**Which of the crystals that contain silicon has the minimum direct gap I want?**

Here the task is to find, among 14 crystals that contain silicon, a crystal whose minimum direct gap is 1.7 eV, with a tolerance of 0.2 eV. Each candidate is calculated separately with PBEsol, running GPAW. For every candidate the mean atomic mass is known in advance, as the following table shows.

```
candidate   structure  mean atomic mass (u)
Fe2Si3          P-4c2                  39.2
HfSi2O6            C2                  36.7
SiSn6O8        P6_3mc                  57.9
ZrSiC2            R3m                  35.8
SiS2           P3_221                  30.7
ZrSi2N4        P2_1/m                  29.1
NaSi             C2/c                  25.5
ZnAu2SiS4         I-4                  77.0
Mg2SiO4          Pnma                  20.1
Si3TeO8            C2                  28.3
SiPbP2           P3m1                  74.3
HfCdSi2O7          C2                  41.7
BeCdSi2As4        I-4                  59.7
HfSi3O8            C2                  32.6
```

Within crystals that contain silicon, earlier results point to a trend: the mean atomic mass and the minimum direct gap mostly move in opposite directions. I choose the next candidate with this in mind.

My first choice is ZnAu2SiS4, with a result of 0.6 eV. The value falls short, so I look for a lower mean atomic mass and pick BeCdSi2As4, at 59.7 u. Its result is 1.2 eV. A straight line through the last two results puts the target at a mean atomic mass of about 45.3 u. Of the crystals left, HfCdSi2O7 comes nearest, at 41.7 u, and it gives 3.8 eV. From a linear estimate based on the last two results, the target should lie near a mean atomic mass of 56.2 u. The closest remaining candidate is SiSn6O8 (57.9 u). It gives 1.6 eV. That meets the target 1.7 eV within the tolerance, so the search ends with this crystal.